A target change in volume per atom among chlorine-doped crystals

This section searches 11 chlorine-doped crystals for a change in volume per atom of 4.44 %, with a tolerance of 0.20 %. The calculations use PBEsol in the unnamed plane-wave code and proceed candidate by candidate. Previous calculations supply the distance to the site's neighbours for all candidates. They are listed below.

| candidate | crystal structure | defect | mean distance to neighbours (Å) |
|---|---|---|---|
| La2SeS | P4/mmm | Cl-doped, cell of 32 atoms | 3.051 |
| Mg2SeS | R3m | Cl-doped, cell of 32 atoms | 2.626 |
| Cd2SeS | P4/mmm | Cl-doped, cell of 32 atoms | 2.894 |
| ZnCu2GeS4 | Pmn2_1 | Cl-doped, cell of 32 atoms | 2.492 |
| PbSbS2Br | C2/m | Cl-doped, cell of 30 atoms | 2.957 |
| Cd3TeSe2 | Cmc2_1 | Cl-doped, cell of 36 atoms | 2.803 |
| BaSrTi2O6 | R3m | Cl-doped, cell of 30 atoms | 2.442 |
| Ga2CdS4 | I-4 | Cl-doped, cell of 35 atoms | 2.555 |
| Si | Cmcm | Cl-doped, cell of 60 atoms | 2.844 |
| HfTi2N3 | P-3m1 | Cl-doped, cell of 24 atoms | 2.406 |
| CsBe2BO3F2 | R32 | Cl-doped, cell of 36 atoms | 1.792 |

Among chlorine-doped crystals, a larger distance to the site's neighbours has in earlier results mostly gone together with a smaller change in volume per atom. The search draws on this tendency.

For Cl-doped La2SeS, the first candidate, the calculation yields 0.03 %.

Too low a result points to a crystal with a smaller distance to the site's neighbours. The choice is Cl-doped HfTi2N3, with 2.406 Å. It yields 4.87 %.

The last two results define a straight line. It reaches the target at a distance to the site's neighbours of roughly 2.463 Å, so Cl-doped BaSrTi2O6, at 2.442 Å, is next. Its value is 3.67 %.

The search ends without a match. On the results so far and the rule that guided the search, the wanted crystal should have a distance to the site's neighbours between 2.406 Å and 2.442 Å. None of the untried candidates lies in that range. The closest result was that of Cl-doped HfTi2N3, at 4.87 %.